Finding a crystal with a chosen effective hole mass among crystals of space group I-4

Which of 15 crystals of space group I-4 has an effective hole mass of 0.622 mₑ, within 0.060 mₑ? The effective hole mass is calculated for one candidate at a time with PBEsol in the unnamed code. The following values of minimum direct gap come from earlier calculations on the candidates.

```
candidate   minimum direct gap (eV)
Cd4SiGeO8                     1.357
NbAsS4                        0.498
Ba2SiGeN4                     2.574
ZnCdSi2As4                    0.833
GaInTe5                       0.935
ZnAlGaSe4                     1.893
Zn4BeSe5                      1.724
YV2AlO8                       2.108
Mg4BeSe5                      2.648
Sr2SiGeN4                     3.500
Ca2SiGeN4                     3.664
AlGaCu2Te4                    0.660
ZnCuAgSiS4                    1.086
ZrZnCu2Se4                    1.150
GaAg2BS4                      1.712
```

In earlier results for crystals of space group I-4, minimum direct gap and effective hole mass have mostly risen together, a larger minimum direct gap going with a larger effective hole mass. This helps decide which candidate to try. Starting with AlGaCu2Te4, the effective hole mass comes out at 0.190 mₑ. The value falls short of the target. Next is GaAg2BS4, which has a larger minimum direct gap (1.712 eV), and it gives 0.761 mₑ. A linear estimate places the target at a minimum direct gap of about 1.456 eV. The nearest candidate still available is Cd4SiGeO8, with 1.357 eV, and its result is 1.766 mₑ. Contrary to the rule of thumb, Cd4SiGeO8 took the value further from the target. The minimum direct gap is evidently not the only factor, and the search goes on. To bring the value down, a crystal with a smaller minimum direct gap is chosen: ZnCdSi2As4, at 0.833 eV. It gives 0.154 mₑ. On a straight line through the two latest results, the target corresponds to a minimum direct gap near 0.985 eV. Next is GaInTe5, the closest of those left at 0.935 eV. It gives 0.294 mₑ. Since the value is too low, the search turns to a larger minimum direct gap, choosing ZrZnCu2Se4 (1.150 eV). It gives 0.616 mₑ. That matches the target of 0.622 mₑ, and the search stops with this crystal.